**Search for a given minimum direct gap among crystals that contain strontium**

Which of 10 crystals that contain strontium has a minimum direct gap of 1.203 eV, within 0.100 eV? Candidates are calculated one after another with PBE+D3(BJ) in Quantum ESPRESSO. Structural relaxation preceded these calculations and was done with PBEsol.

Below, the candidates appear with their mean atomic mass, which is known in advance.

| candidate | structure | mean atomic mass (u) |
|---|---|---|
| SrCa3O4 | R-3m | 34.0 |
| SrZn3O4 | R-3m | 43.5 |
| Sr4Sb2O | I4/mmm | 87.1 |
| SrC2S2N2 | C2/c | 29.1 |
| SrCaPI | Pmm2 | 71.4 |
| Sr6SbPN2 | P4/mmm | 70.6 |
| SrCd3O4 | R-3m | 61.1 |
| BaSrO4 | Pmn2_1 | 48.2 |
| Sr2NCl | R-3m | 56.2 |
| CsSrF3 | cubic perovskite | 55.5 |

In earlier results for crystals that contain strontium, crystals whose mean atomic mass is higher mostly had a smaller minimum direct gap. The search follows this rule within the family.

For Sr4Sb2O, the first candidate, the calculation gives 1.063 eV.

Since the result falls short of the target, SrCaPI follows, its mean atomic mass being lower at 71.4 u. The result is 1.181 eV.

That value meets the target of 1.203 eV, so this crystal is the one looked for.